The aim is to find the share of Ti replaced by Al at which the volume per atom of Ti2O3 (R-3c) reaches 10.15 Å³, within 0.09 Å³, using SevenNet-l3i5 calculations in SevenNet. At present, the calculations can be carried out at 0, 25, 50, 75 and 100 % only.

A first run at 50 % comes out at 9.73 Å³.
The result lies below the target. To find out which way to move, a second run is made at 100 %, giving 8.75 Å³.
A straight line through the last two runs reaches the target at about 29 %. The nearest available setting is 25 %, which gives 10.12 Å³.
Being within the tolerance, this result concludes the search.